Among 9 crystals of space group P2/m that contain nitrogen, we look for one with a mean nearest-neighbour distance of 2.24 Å, within 0.01 Å, calculating the mean nearest-neighbour distance with PBEsol in VASP for one candidate at a time. We start from the mean atomic mass, known in advance for all candidates:

| candidate | mean atomic mass (u) |
|---|---|
| Zr2TiMoN4 | 47.8 |
| YSc2Al3N6 | 28.7 |
| Zr6CN5 | 52.4 |
| ZrNb7N8 | 53.4 |
| ZrHf5N6 | 89.0 |
| HfNb7N8 | 58.8 |
| AlIn5N6 | 57.1 |
| ScAl2InN4 | 33.7 |
| TiNb7N8 | 50.6 |

Earlier results for crystals of space group P2/m that contain nitrogen show that those with a higher mean atomic mass mostly have a larger mean nearest-neighbour distance, and we use this to guide the choice among them.

The search starts with Zr2TiMoN4, which gives 2.17 Å.

To bring the result up, we pick a crystal with a higher mean atomic mass, namely HfNb7N8 (58.8 u), and obtain 2.17 Å.

The value lies below the target, so we move to ZrHf5N6, whose higher mean atomic mass of 89.0 u should help. It gives 2.24 Å.

The result falls within the tolerance, so this is the crystal the search was after.